# Finding the strain along [11-20] under uniaxial stress that gives W2SeS3 (P3m1) a target minimum direct gap

Using GFN1-xTB in tblite 0.8.0, we looked for the strain along [11-20] under uniaxial stress at which the minimum direct gap of W2SeS3 (P3m1) equals 1.50 eV to within 0.01 eV. Only the settings 0, +1, +2 and +3 % are available for runs, so the search is limited to these.

At 0 %, the first calculation yields 1.70 eV. The first run used the setting at the very end of the range, and its result came out too high. That leaves only the settings on one side of it, so the next run used +2 %, which gave 1.57 eV. A straight line through the last two runs reaches the target at about +3.1 %. The nearest available setting is +3 %, and it gives 1.50 eV. This lies within the tolerance of the target, so the search ends here, after three runs.